# A target band gap among crystals that contain nitrogen

Candidates: 11 crystals that contain nitrogen. Target band gap: 4.98 eV, within 0.20 eV. Method: r2SCAN in GPAW, one candidate at a time. All crystal structures come from an earlier relaxation with r2SCAN+rVV10. Below, each candidate appears with its known mean atomic mass.

```
candidate    structure  mean atomic mass (u)
AlBPN             P3m1                  20.7
GaBPN             P3m1                  31.4
GaBSbN            P3m1                  54.1
AlBN2            P-62m                  16.5
InBAsN            P3m1                  53.6
GaBN2            P-62m                  27.1
BN         zinc blende                  12.4
Ga3B3AsN5         P3m1                  32.2
Al6AsN5            R32                  25.6
BN               P-6m2                  12.4
Ga6AsN5            R32                  46.9
```

For crystals that contain nitrogen, mean atomic mass and band gap tend to move in opposite directions. Earlier results show a higher mean atomic mass mostly paired with a smaller band gap. This steers the choice.

The search starts with Ga6AsN5. The result is 0.46 eV. Too low. BN (P-6m2), with a lower mean atomic mass of 12.4 u, comes next. It yields 4.90 eV. This is the crystal that was looked for. The search took two runs.